For W2Mo3 (R-3m) we seek the pressure that brings its density to 13.94 g/cm³, allowing a tolerance of 0.03 g/cm³. The calculations are run with PET-OMAD-S in UPET 0.3.1. We are restricted to the settings 0, 2.5, 5 and 10 GPa, since runs are possible at these and at no others.

The opening run is made at 0 GPa, and it returns 13.68 g/cm³.

Our value is too low at this stage. Since pressure raises the density, the next setting to try is 5 GPa, and it gives 13.93 g/cm³.

This lies within the tolerance, so we are finished after two runs.